Setting the electron affinity of SiO2 (P4_32_12) through the choice of thickness of a film with (001) faces

At which thickness of a film with (001) faces does the electron affinity of SiO2 (P4_32_12) come to 4.482 eV, within 0.002 eV? This is determined with LDA in GPAW 26.7.0. Runs exist for 5.2, 8.6, 12 and 15.5 Å and for no other setting.

We start at 8.6 Å, which gives 4.478 eV. Too low, but with one run the direction is unknown. A second run at 15.5 Å gives 4.352 eV.

Wrong direction, so we turn to 5.2 Å, on the other side, which gives 4.483 eV. This is within tolerance of the target, and the search ends.